**Candidates among crystals that contain sulfur with a prescribed band gap**

Sought: a crystal among 11 crystals that contain sulfur whose band gap is 3.44 eV, within 0.10 eV. The band gap is obtained with r2SCANh in VASP, for one candidate at a time. All calculations were performed on structures previously relaxed with r2SCAN.

The following table gives the known mean atomic mass of each candidate.

```json
[
  {"candidate": "In2SeS2", "structure": "Imm2", "mean atomic mass (u)": 74.5},
  {"candidate": "Mg2SeS", "structure": "P3m1", "mean atomic mass (u)": 39.9},
  {"candidate": "TlBiS2", "structure": "R-3m", "mean atomic mass (u)": 119.4},
  {"candidate": "Cd2SeS", "structure": "P3m1", "mean atomic mass (u)": 84.0},
  {"candidate": "Ga2CuSbS2", "structure": "I-4m2", "mean atomic mass (u)": 64.8},
  {"candidate": "Ge2PbS3", "structure": "Immm", "mean atomic mass (u)": 74.8},
  {"candidate": "Zn3Cd2Se2S3", "structure": "R3m", "mean atomic mass (u)": 67.5},
  {"candidate": "ZnHgTeS", "structure": "R3m", "mean atomic mass (u)": 106.4},
  {"candidate": "K3AsS4", "structure": "I-42m", "mean atomic mass (u)": 40.1},
  {"candidate": "Zn2CdHg3Te3S3", "structure": "Cm", "mean atomic mass (u)": 110.3},
  {"candidate": "Zn2Cd2SeS3", "structure": "R3m", "mean atomic mass (u)": 66.3}
]
```

For crystals that contain sulfur, earlier results indicate that the band gap mostly falls as the mean atomic mass rises. Candidates were therefore chosen on this basis.

1. First, ZnHgTeS is calculated, giving a band gap of 0.62 eV.
2. With the result too low, K3AsS4 is taken next, as its mean atomic mass of 40.1 u is lower. It gives 3.30 eV.
3. Since the value is too low, a candidate with a lower mean atomic mass is chosen. Mg2SeS (39.9 u) gives 4.09 eV.

The search is concluded without a match. From the results obtained and the rule used to guide the search, the wanted crystal is expected to have a mean atomic mass between 39.9 u and 40.1 u, but none of the untried candidates falls within this interval. The closest value found was that of K3AsS4, 3.30 eV.